Adjusting thickness of a film with (11-20) faces to reach a chosen surface energy in CdGeN2 (P3m1)

For CdGeN2 (P3m1), I searched for the thickness of a film with (11-20) faces that brings the surface energy to 0.694 J/m² ± 0.010 J/m². All runs used PBEsol in Quantum ESPRESSO. Only the settings 4.9, 6.6, 8.2 and 9.8 Å are open to me for calculations.

At 4.9 Å, the first result was 0.929 J/m². Because the first result was too high at the extreme setting, only one side of the range is left to search. I took 8.2 Å next and obtained 0.694 J/m². The result lies within the tolerance of the target, so no further runs are needed.